Finding the biaxial strain in the (001) plane at which ZrHfO4 (Pc) reaches a target density

Using the unnamed code with r2SCAN, we search for the biaxial strain in the (001) plane that gives ZrHfO4 (Pc) a density of 8.15 g/cm³, accepting any result within 0.01 g/cm³ of this value. Runs are available at -1, -0.5, 0, +0.5 and +1 % and at no other setting.

At 0 %, the starting point of the search, the result is 8.20 g/cm³.

As the current result is too high and stretching a crystal usually lowers its density, the search continues on the side this indicates, with +0.5 %. That run gives 8.15 g/cm³.

The target of 8.15 g/cm³ is thus met within the tolerance, which concludes the search.